Which of the crystals that contain lanthanum has the wanted shear modulus

Among 10 crystals that contain lanthanum, one is wanted with a shear modulus of 53 GPa, give or take 2 GPa. The shear modulus comes from PBEsol calculations in VASP, run for one candidate at a time.

For each candidate, the formation energy is known from earlier calculations:

| candidate | structure | formation energy (eV/atom) |
|---|---|---|
| LaYRu4Si4 | Cmmm | -0.9069 |
| La4Se3S | Pm-3m | -2.0680 |
| LiLa2TaO6 | P2_1/c | -3.2294 |
| LaLuO3 | P-6m2 | -3.3164 |
| SrLaTiAlO6 | F-43m | -3.3552 |
| La4P3Se | Pm-3m | -1.7268 |
| LaSc2BiO6 | R3 | -3.0354 |
| LiLa2Rh2 | P4/mbm | -0.4655 |
| La2AlSi | Amm2 | -0.5791 |
| La2Al3Ga3Pd4 | P6/mmm | -0.8247 |

In earlier results for crystals that contain lanthanum, the ones with a higher formation energy mostly had a lower shear modulus. This serves as a guide for the search.

A first calculation for SrLaTiAlO6 yields a shear modulus of 121 GPa. Too high. Moving to a higher formation energy, the next choice is La2Al3Ga3Pd4 (-0.8247 eV/atom), which yields 54 GPa. So this is the crystal in question, and the search stops after two runs.